There are 11 crystals of two elements to choose from. We want one with a mean nearest-neighbour distance of 2.764 Å, give or take 0.040 Å. Each candidate is calculated in turn with r2SCAN in the unnamed code.

We already know the mean atomic mass of all candidates. Here it is.

```
candidate    structure  mean atomic mass (u)
W5Mo3           P4/mmm                150.88
RuO2              Pa-3                 44.36
HgSe          wurtzite                139.78
AlHg2           I4/mmm                142.72
CaPt2      cubic Laves                143.41
V2O5              Pmmn                 25.98
SiO2            rutile                 20.03
Si5Sn             P3m1                 43.19
VCu3            P4/mmm                 60.40
TiTa3            Fm-3m                147.68
CoSn         CsCl type                 88.82
```

For crystals of two elements, earlier results point one way. When the mean atomic mass is higher, the mean nearest-neighbour distance is mostly larger too. That helps decide which candidate to try.

1. SiO2 comes first. It gives 1.760 Å.
2. Too low. HgSe has a higher mean atomic mass, namely 139.78 u, so it comes next. It gives 2.676 Å.
3. That falls short. Next is W5Mo3, whose mean atomic mass is higher at 150.88 u. The calculation yields 2.737 Å.

That matches the target of 2.764 Å. The search ends here, after three runs.